We are looking for a crystal among 11 crystals that contain carbon whose minimum direct gap is 0.986 eV, give or take 0.100 eV. Each candidate is calculated separately with optB88-vdW in SIESTA 5.4.2. We did not relax the structures with the same method. They had already been relaxed with PBE. The following table gives the known mean atomic mass for each candidate.

| candidate | structure | mean atomic mass (u) |
|---|---|---|
| Si2CN4 | Aea2 | 17.74 |
| Al4C3 | R-3m | 20.57 |
| CdHgC2S6 | R-3 | 52.94 |
| MgCdC2S6 | R-3 | 35.31 |
| Si2SnC3 | P3m1 | 35.15 |
| CoCO3 | R-3c | 23.79 |
| MgCO3 | R-3c | 16.86 |
| ZrSiC2 | P6_3mc | 35.83 |
| Si5PbC6 | P3m1 | 34.97 |
| HfSi5C6 | P3m1 | 32.58 |
| Si2PbC3 | P3m1 | 49.90 |

Among crystals that contain carbon, a higher mean atomic mass mostly goes with a smaller minimum direct gap, according to earlier results. That helps us decide which candidate to try.

The first candidate is MgCO3, and its minimum direct gap comes out as 5.645 eV. We are above the target. The next crystal, Si2PbC3, has a higher mean atomic mass (49.90 u) and gives 1.317 eV. The last two results give a linear estimate of about 52.43 u for the mean atomic mass. Of the crystals still left, CdHgC2S6 is closest at 52.94 u. Its result is 1.024 eV. This is the one we were looking for, found after three runs.